**Biaxial strain in its plane needed to reach a target film height in WTe2 (single layer)**

At which biaxial strain in its plane does the film height of WTe2 (single layer) reach 4.19 Å, within 0.01 Å? This is answered here by calculations with SevenNet-0 in SevenNet. For this question, results exist at -1, 0, +1 and +2 % only.

At 0 %, the starting point, the result is 4.21 Å. The value is above the target. One run alone does not show the direction, so we try +2 % next and obtain 4.12 Å. Since the target falls between the values at 0 % and +2 %, we try +1 %, which lies between them, and obtain 4.16 Å. The search ends without a match. Settings 0 % and +1 % sit next to each other and their results enclose 4.19 Å, yet both fall outside the tolerance. The best available choice is 0 %, giving 4.21 Å, and a straight line between the two results would reach the target near +0.4 %.

For reference, the runs described in this section are listed below in the order they were performed.

<table>
<tr><th>strain (%)</th><th>height (Å)</th></tr>
<tr><td>0</td><td>4.21</td></tr>
<tr><td>2</td><td>4.12</td></tr>
<tr><td>1</td><td>4.16</td></tr>
</table>